At which biaxial strain in the (001) plane does the maximum atomic spin moment of Mn4Zn5Ni (Cmmm) come to 2.746 μB, within 0.005 μB? This is answered with calculations using PBEsol in GPAW. The choice is limited to 0, +1, +2 and +3 %, because runs were possible only at these settings.

At +1 %, the first calculation gives 2.658 μB.

This is too low, and one run does not show which way to go, so a second run is made at +3 %. It gives 2.745 μB.

This meets the target within the tolerance, which ended the search.